Selection from crystals that contain antimony by mean nearest-neighbour distance

Among 14 crystals that contain antimony, a mean nearest-neighbour distance of 2.04 Å (tolerance 0.04 Å) is sought. Each candidate is calculated in turn with PBE using the unnamed code. For all candidates, the mean atomic mass is known beforehand:

| candidate | structure | mean atomic mass (u) |
|---|---|---|
| AgSb | P4/mmm | 114.81 |
| LiNbSbHO6 | R3 | 31.86 |
| ScZn2SbO6 | Fm-3m | 39.35 |
| VSn2SbO6 | Amm2 | 50.61 |
| In4SbAs2P | Pm | 95.23 |
| NaLuAg8Sb4 | C2/m | 110.57 |
| InBSb2 | R3m | 92.29 |
| NaLiSb2Se4 | Pmm2 | 73.67 |
| Na3LiNb2Sb2O12 | R3 | 34.86 |
| Al3SbAs2 | Pm | 58.76 |
| GaAlSb2 | Pmn2_1 | 85.06 |
| Ba2ScSbO6 | P4/mmm | 53.74 |
| Bi2Sb2Te5Se | Cm | 137.85 |
| Ga4Bi3Sb | I4mm | 128.45 |

Earlier results for crystals that contain antimony show that those with a higher mean atomic mass mostly have a larger mean nearest-neighbour distance. This guides the choice. Run 1 is NaLuAg8Sb4. Its mean nearest-neighbour distance is 2.90 Å. This is too high, so the next candidate has a lower mean atomic mass: ScZn2SbO6, with 39.35 u. It gives 2.13 Å. The result exceeds the target. Next is a crystal with a lower mean atomic mass, LiNbSbHO6 (31.86 u), which gives 1.76 Å. A straight line through the last two results puts the target at a mean atomic mass of about 37.53 u. Of the remaining candidates, Na3LiNb2Sb2O12 comes nearest, with 34.86 u. It gives 2.05 Å. This is the crystal that was looked for, after four runs.